Searching crystals that contain hafnium for a chosen longitudinal speed of sound

This search goes through 14 crystals that contain hafnium to find one with a longitudinal speed of sound of 4.8 km/s, within 0.1 km/s. The longitudinal speed of sound is calculated with PET-OMat-S in UPET, one candidate at a time. To guide the choice, the table below gives the known mean atomic mass for every candidate.

```
candidate     structure  mean atomic mass (u)
Hf2TiNbO8          C2/m                  52.1
HfVNi4             Pmmn                  77.4
HfTiNbN3           Imm2                  60.2
ZrHfVN3            P3m1                  60.4
Zr4HfN5            I4/m                  61.3
HfWSi              Ima2                 130.1
ZrHf6C4N3           R3m                  89.4
ZrHfN2             C2/m                  74.4
ZrHfCN               Pm                  73.9
Hf5NbN6            P2/m                  89.1
HfTiC               R3m                  79.5
HfTi2CN2         I4/mmm                  52.4
Zr5HfC2N4            Pm                  59.6
Ba2Zr2Hf3O12        R-3                  62.3
```

What do earlier results for crystals that contain hafnium tell us? Mostly, a higher mean atomic mass goes together with a lower longitudinal speed of sound, and we will let this guide the choice.

To start, we calculate ZrHfN2 and obtain 6.4 km/s. That is too high, so next is a crystal with a higher mean atomic mass: HfWSi, at 130.1 u. It gives 4.8 km/s. This crystal matches the target, which ends the search after two runs.